A crystal with a given bulk modulus among crystals that contain selenium

Which of 14 crystals that contain selenium has a bulk modulus of 71.39 GPa, within 1.00 GPa? The bulk modulus is calculated with PET-OMAD-S in UPET, one candidate at a time.

Earlier calculations give the volume per atom of each candidate:

```
candidate     structure  volume per atom (Å³)
Mg3ZnHg2Se6        P3m1                26.385
Sr3MgSe4          Pm-3m                27.858
MgScSe2I          I-4m2                28.846
GaAgTeSe         P4/mmm                21.986
Cd3HgSe4          P-43m                28.298
BaCu2Se2         I4/mmm                20.670
MgSnPb4Se4S2       P2/m                25.800
MgAg2SnSe4        I-42m                26.713
SrLi4Se2I2       P4/mmm                27.328
Nb4Se3S           P-6m2                16.730
Mg4Te2SeS           R3m                28.563
TeSe7             Pm-3m                22.786
Sr2CuWSe6         Fm-3m                23.959
ZnCd2HgSe2S2       P3m1                25.082
```

For crystals that contain selenium, earlier results link a larger volume per atom mostly to a lower bulk modulus. The next candidate is picked accordingly. Start with Sr3MgSe4: 46.25 GPa. The result is too low. ZnCd2HgSe2S2, with the smaller volume per atom of 25.082 Å³, follows and gives 57.50 GPa. Linear estimate from the last two results: volume per atom about 21.655 Å³. Closest remaining: GaAgTeSe at 21.986 Å³, result 70.79 GPa. The result meets 71.39 GPa within the tolerance, and this crystal is the one looked for.